Among 11 crystals of four elements, a crystal with a formation energy of -0.55 eV/atom (tolerance 0.09 eV/atom) is sought. Each candidate is calculated separately with PBEsol in VASP.

Table: mean nearest-neighbour distance of each candidate, taken from earlier calculations.

```
candidate	mean nearest-neighbour distance (Å)
HfCoNiSi2 (C2/m)	2.3483
Si2GeSnO8 (Pm)	1.8346
Be2SiSnAs4 (I-4)	2.3065
CoPd2W2Si4 (P3m1)	2.3889
Sr3Zr3In2C2 (P-4m2)	2.5681
K4AgAuSb2 (C2/m)	3.0978
MnCo2Ni2Pt3 (P4mm)	2.5292
LaSc2FeO6 (R3)	2.0596
YIn3As2Br6 (Fmmm)	2.7193
Zn3Cd2Te2S3 (R3m)	2.4357
TaWMo2N2 (P2_1/m)	2.1392
```

Among crystals of four elements, a larger mean nearest-neighbour distance has mostly gone with a higher formation energy in earlier results. The next candidate is chosen on this basis. For Si2GeSnO8, the first crystal calculated, the formation energy comes out as -2.20 eV/atom. Below target. Selecting a larger mean nearest-neighbour distance: Zn3Cd2Te2S3, mean nearest-neighbour distance 2.4357 Å, result -0.51 eV/atom. This crystal is the one sought, and the search ends.